Worked example: choosing among crystals of three elements by volume per atom

We want to find, among 13 crystals of three elements, a crystal with a volume per atom of 14.90 Å³, allowing 0.90 Å³ either way. The volume per atom is calculated one candidate after another with AM05 in SIESTA 5.4.2.

Each candidate is listed below together with its mean atomic mass, which is known beforehand.

```
candidate         mean atomic mass (u)
YTaO4 (C2/m)                        56
ZnIn2Te4 (I-4)                     115
RbLi4La (P6/mmm)                    42
ZnCdSe2 (P-4m2)                     84
La3InN (Pm-3m)                     109
Mg3CdO4 (P3m1)                      31
CuPbO2 (P4/mmm)                     76
Tl4MoS4 (P-43m)                    116
TaAsO (P2_1/c)                      91
ZnCd3S4 (Pm)                        66
Li2ClF (P4/mmm)                     17
AlIn3O6 (R3)                        47
GaAlN2 (P3m1)                       31
```

Among crystals of three elements, earlier results show that a higher mean atomic mass mostly goes with a larger volume per atom. This trend helps us decide which candidate to try next.

The first candidate is ZnIn2Te4, and its volume per atom comes out as 33.16 Å³. The value lies above the target, so the next candidate should have a lower mean atomic mass. We take AlIn3O6, with 47 u, and obtain 11.77 Å³. A linear estimate from the last two points places the target at a mean atomic mass of roughly 57 u. We therefore take YTaO4 (56 u), the nearest of those left, and obtain 15.13 Å³. This is the crystal we were looking for, and it took three runs to find it.